### In search of the right pressure: the minimum optical phonon frequency of PdTe2 (CdI2 type)

Calculations with r2SCAN, performed in GPAW 26.7.0, are used to locate the pressure at which PdTe2 (CdI2 type) has a minimum optical phonon frequency of 71.69 cm⁻¹, within 0.40 cm⁻¹. Within this study, a crystal can be computed at 0, 2, 4, 6 and 8 GPa only.

The first run, at 0 GPa, gives 70.42 cm⁻¹.

Since the first run already used an extreme setting and its result came out too low, there was no choice about the direction of the next step. That step was 2 GPa, with a result of 71.49 cm⁻¹. With this result inside the tolerance, the search is complete after two runs.